## Which of the crystals that contain beryllium has the wanted band gap

Which of 11 crystals that contain beryllium has a band gap of 7.99 eV, to within 0.30 eV? I answer it with HSE06+D3(BJ) in VASP, one candidate after another. For the structures, I rely on relaxations done with PBEsol before the present calculations. I start from the known mean atomic mass of the candidates, listed here.

<table>
<tr><th>candidate</th><th>structure</th><th>mean atomic mass (u)</th></tr>
<tr><td>BeTe</td><td>NiAs type</td><td>68</td></tr>
<tr><td>BeTe</td><td>rock salt</td><td>68</td></tr>
<tr><td>BeTe</td><td>zinc blende</td><td>68</td></tr>
<tr><td>BeTe</td><td>wurtzite</td><td>68</td></tr>
<tr><td>ZnBeS2</td><td>P-4m2</td><td>35</td></tr>
<tr><td>Zn2Be2SeS3</td><td>P3m1</td><td>40</td></tr>
<tr><td>KBe2BO3F2</td><td>R-3c</td><td>17</td></tr>
<tr><td>BeCdTeSe</td><td>P3m1</td><td>82</td></tr>
<tr><td>ZnBeTeSe</td><td>P3m1</td><td>70</td></tr>
<tr><td>BeSO4</td><td>I-4</td><td>18</td></tr>
<tr><td>BeSe</td><td>zinc blende</td><td>44</td></tr>
</table>

I let earlier results for crystals that contain beryllium guide the choice. In those, the band gap is mostly smaller where the mean atomic mass is higher.

For ZnBeS2, the first candidate, the band gap comes out at 4.08 eV.

That is too low, so I take a crystal with a lower mean atomic mass next: KBe2BO3F2, whose mean atomic mass is 17 u. It gives 8.05 eV.

That is within the tolerance, so this is the crystal the search was for.